### Finding the strain along [111] under uniaxial stress that gives BAs (zinc blende) a chosen density

We want the strain along [111] under uniaxial stress at which BAs (zinc blende) has a density of 5.067 g/cm³, give or take 0.010 g/cm³, and find it with SCAN in VASP. The runs are restricted to 0, +1.5, +3 and +4.5 %. No other settings can be used.

At +3 %, the first value obtained is 5.094 g/cm³. The current value is too high. It is known that stretching a crystal usually lowers its density, so +4.5 % is the sensible next step. The run at +4.5 % gives 5.031 g/cm³. No setting meets the tolerance. The target of 5.067 g/cm³ lies between the results for +3 % and +4.5 %, which are neighbours among the available settings, but neither is close enough. The nearer of the two is +3 %, at 5.094 g/cm³. A straight line between the two results reaches the target at about +3.6 %.